This search goes through 11 crystals of space group Pm-3m that contain nitrogen looking for a lattice parameter a of 4.240 Å (tolerance 0.040 Å). Each candidate is calculated on its own, using PET-OMAD-S in UPET. The mean atomic mass of each candidate is already known:

| candidate | mean atomic mass (u) |
|---|---|
| TiGa3N4 | 39.1 |
| Cr3GaN | 47.9 |
| Sc3InN | 52.7 |
| Sr3BiN | 97.2 |
| Ba3BiN | 127.0 |
| Ti4CN3 | 30.7 |
| Ca3BiN | 68.6 |
| Nb3MoN4 | 53.8 |
| HfTi3CN3 | 47.0 |
| Zr3HfN4 | 63.5 |
| Ti3InN | 54.5 |

For crystals of space group Pm-3m that contain nitrogen, past results show mean atomic mass and lattice parameter a mostly rising together: a higher mean atomic mass, a larger lattice parameter a. That steers the search. First candidate: Sr3BiN, with a lattice parameter a of 5.170 Å. Since the value exceeds the target, the next candidate is HfTi3CN3, whose mean atomic mass is lower at 47.0 u. Its result is 4.314 Å. A straight line through the last two results puts the target at a mean atomic mass of about 42.7 u. Of those left, TiGa3N4 (39.1 u) is closest, and it gives 4.238 Å. That matches 4.240 Å within the tolerance, so this is our crystal.